The question for BaZr2PbO6 (P4/mmm) is at which pressure its band gap reaches 3.32 eV, within 0.01 eV. We answer it with WC calculations in SIESTA 5.4.2. We did not relax the structures in this step. That had already been done with PBEsol. The settings available for runs are 0, 3, 6 and 9 GPa, and only those.

First up is 0 GPa, giving 3.26 eV.

Run one was already at the end of the range, and the value was too low. That leaves one direction to go, so the next run used 3 GPa. Result: 3.32 eV.

That is inside the tolerance, so the search stops here after two runs.